### Finding the biaxial strain in the (001) plane that gives In3As2N (Imm2) a chosen volume per atom

For In3As2N (Imm2), the volume per atom should reach 23.64 Å³, within 0.02 Å³. The biaxial strain in the (001) plane needed is found with PBEsol in VASP 6.6.1. The choice is limited to 0, +1, +2 and +3 %, since runs are possible only there.

At 0 %, the first run gives 23.20 Å³. +1 % comes next and gives 23.36 Å³. It was chosen because the value so far is too low and stretching a crystal usually gives it more volume. By a straight line through the last two points the target lies at about +2.8 %. The run at +3 %, nearest to it, gives 23.63 Å³. That is close enough to 23.64 Å³. The search needed three runs in all.